The aim was a strain normal to the plane of -0.728 % for GaPb2SbO6 (P4/mmm), within 0.100 %, by adjusting the biaxial strain in the (100) plane. All runs were PBE calculations in VASP. The calculations can only be run at -2, -1, +1 and +2 %.

A first calculation at -1 % came out at 0.707 %. Because a crystal that is stretched in a plane usually gets thinner across it, a value that is too high tells you which side of the range to search. I therefore went to +2 % and got -1.275 %. A straight line through the last two runs reaches the target at about +1.2 %. The nearest available setting is +1 %, which gave -0.659 %. That falls within the tolerance, so no further runs were needed.

The table below gathers all of those runs, in the order they were made.

| strain (%) | normal strain (%) |
|---|---|
| -1 | 0.707 |
| 2 | -1.275 |
| 1 | -0.659 |